We want the density of BaB6 (Pm-3m) to come to 4.48 g/cm³, give or take 0.01 g/cm³, by changing the biaxial strain in the (110) plane. Each run is a calculation with PBEsol in VASP. Only the following settings are available for runs: -3.6, -2.4, -1.2 and 0 %.

A first calculation at 0 % yields 4.40 g/cm³. The value so far is too low. Since stretching a crystal usually lowers its density, the next setting should be -2.4 %. The run at -2.4 % gives 4.57 g/cm³.

The linear estimate from the last two runs is about -1.1 %. The nearest setting we can use is -1.2 %, and it yields 4.48 g/cm³. This result is close enough to the target of 4.48 g/cm³, and we stop here after three runs.